The search looks among 9 crystals of three elements for one with an effective hole mass of 0.371 mₑ, within 0.060 mₑ. Each candidate is calculated in turn with TASK in VASP. The calculations used structures relaxed beforehand with PBEsol.

The table lists the candidates with their band gap. The values come from earlier calculations.

```
candidate     structure  band gap (eV)
GdGaO3              R3c           5.60
NaGaS2            I-42d           4.62
LiAgS      half-Heusler           1.77
AgGaS2            I-42d           2.30
CsNbS3             Amm2           1.67
B3AsP2             Pmm2           1.36
GaAuS2            I-42d           0.91
GaCuS2            I-42d           1.93
KTlO               C2/m           2.76
```

The search was guided by earlier results for crystals of three elements. In these, the effective hole mass is mostly larger where the band gap is larger.

1. First, GdGaO3 is tried. It gives an effective hole mass of 1.875 mₑ.
2. This exceeds the target. CsNbS3 is chosen next, since its band gap of 1.67 eV is smaller. The result is 0.852 mₑ.
3. This is too high. A crystal with a smaller band gap is next. This is GaAuS2, with a band gap of 0.91 eV. It gives 0.372 mₑ.

The crystal meets the condition. The search took three runs.